### Determination of the biaxial strain in the (001) plane that gives Zr3HfO8 (P1) a prescribed mean nearest-neighbour distance

This entry determines the biaxial strain in the (001) plane at which Zr3HfO8 (P1) attains a mean nearest-neighbour distance of 2.0719 Å, within a tolerance of 0.0030 Å. The calculations use MACE-MPA-0+D3(BJ) and were run in MACE 0.3.16. Only the settings -4.5, -3, -1.5 and 0 % are accessible to calculation.

The initial run is made at 0 %. It gives 2.0950 Å. The value obtained so far is too high. Since stretching a crystal usually moves its atoms apart, the next run is made at −1.5 %, which gives 2.0703 Å. The run at −1.5 %, giving 2.0703 Å, satisfies the target of 2.0719 Å. In all, two runs were made. Interpolated between the runs, the exact target of 2.0719 Å lies at approximately −1.40 %.